Finding the pressure that gives AuBiCl4 (Cmmm) a chosen lattice parameter c

Here the lattice parameter c of AuBiCl4 (Cmmm) should come out at 3.900 Å, within 0.005 Å. The unknown is the pressure. We search for it with r2SCAN+D3(BJ) runs in the unnamed plane-wave code. The available settings are 0, 1.5, 3 and 6 GPa. No others can be run.

To begin, we take 0 GPa. This yields 3.998 Å.

The current value is too high. It is known that pressure usually shortens the lattice parameters. This points towards 3 GPa, which gives 3.951 Å.

Fit a straight line to the last two points. It meets the target at about 6.3 GPa. So the next run is at 6 GPa, the nearest setting, and gives 3.900 Å.

This is within the tolerance, so the search ends.